**Finding a target work function among films with (100) faces**

The question was which of 9 films with (100) faces had a work function of 3.95 eV, within 0.05 eV. We calculated the work function one candidate at a time, with PBEsol in GPAW.

Earlier work had computed the mean nearest-neighbour distance for all candidates. The values follow.

| candidate | crystal structure | film | mean nearest-neighbour distance (Å) |
|---|---|---|---|
| ScAu2(100) | I4/mmm | 5.3 Å | 2.7925 |
| V5S2O8(100) | – | 11 Å, S at the surface | 1.9014 |
| Co2NiCu(100) | I4/mmm | 5.1 Å | 2.4157 |
| Zr2Hf2CuAu(100) | C2/m | 16.9 Å | 2.8295 |
| Ni2Cu3(100) | C2/m | 7.2 Å | 2.4213 |
| Ti2W3(100) | C2/m | 12.9 Å | 2.6157 |
| FeB2(100) | Pnma | 11.9 Å | 1.8089 |
| Nb2CN(100) | Imm2 | 6.0 Å | 2.0968 |
| NiGe(100) | Pnma | 7.9 Å | 2.3494 |

Earlier results for films with (100) faces showed a pattern. Those with a larger mean nearest-neighbour distance mostly had a smaller work function. This guided the choice. V5S2O8(100) was calculated first. The work function was 5.84 eV. That was too high. So a crystal with a larger mean nearest-neighbour distance came next: ScAu2(100), with 2.7925 Å. It gave 4.04 eV. This was too high. We picked Zr2Hf2CuAu(100), with a larger mean nearest-neighbour distance of 2.8295 Å. The result was 3.94 eV. That result lay within the tolerance. This was the crystal looked for, found after three runs.